The task was to identify which of 12 crystals of two elements has a maximum zone-centre phonon frequency without LO shift of 270.47 cm⁻¹ within 20.00 cm⁻¹. The maximum zone-centre phonon frequency without LO shift was computed successively for individual candidates with CHGNet 0.3.0+D3(BJ) in the chgnet package.

Earlier calculations provide the mean nearest-neighbour distance for all candidates, as summarised below.

| candidate | structure | mean nearest-neighbour distance (Å) |
|---|---|---|
| ScF3 | ReO3 type | 2.0258 |
| GeO2 | Pa-3 | 1.9374 |
| GaS | P-6m2 | 2.3433 |
| Bi2O3 | Fd-3m | 2.1526 |
| InSe | R3m | 2.6632 |
| Nb2O5 | P2_1/m | 1.8694 |
| TiS3 | P2_1/m | 2.2535 |
| SnSe2 | CdI2 type | 2.7291 |
| NiBr2 | R-3m | 2.5018 |
| As2O3 | Fd-3m | 1.8308 |
| HgS | wurtzite | 2.5587 |
| ZrSe2 | CdI2 type | 2.6915 |

Earlier results for crystals of two elements show that those with a larger mean nearest-neighbour distance mostly have a lower maximum zone-centre phonon frequency without LO shift. This trend was used to guide the choice among the candidates.

The calculation for Nb2O5, taken first, gives 916.10 cm⁻¹.

With the value above the target, the search moved to SnSe2, a crystal with a larger mean nearest-neighbour distance (2.7291 Å), which gives 167.35 cm⁻¹.

A straight line through the two most recent results meets the target at a mean nearest-neighbour distance near 2.6107 Å. The nearest remaining candidate, HgS with 2.5587 Å, gives 268.52 cm⁻¹.

As this value matches the target within the tolerance, the search ends with this crystal, after three runs in total.